Which of the crystals of space group C2/m that contain tellurium has the desired density?

Among 9 crystals of space group C2/m that contain tellurium, the search is for a crystal with a density of 7.122 g/cm³, allowing 0.080 g/cm³. Each candidate's density is computed in turn with PET-MAD-S 1.6 in UPET.

As a guide, the following table gives the mean atomic mass of each crystal, already known.

```
candidate    mean atomic mass (u)
Sc4Te3Se                       80
Sn2TeSe                       111
SnPb3Te4                      156
AlGaTe3                        96
Pb4Te2SeS                     149
Te                            128
Ge6TeSe5                       80
Ge3Sn2Te5                     109
Cd2Sn2Te3Se                   116
```

Among crystals of space group C2/m that contain tellurium, previous calculations indicate that a higher mean atomic mass usually goes with a higher density. This trend informs which candidate to examine next. The search starts with Sn2TeSe, which gives 6.161 g/cm³. Since the value is too low, the next candidate should have a higher mean atomic mass. Pb4Te2SeS, with 149 u, gives 7.862 g/cm³. Linear estimation gives a mean atomic mass of about 132 u for the target. Among the candidates left, Te lies nearest at 128 u, and its result is 6.527 g/cm³. The results gathered so far, read alongside the guiding rule, place the mean atomic mass of the sought crystal somewhere between 128 u and 149 u. No untested candidate sits within those bounds, and so the search ends here. The closest value came from Te, with 6.527 g/cm³.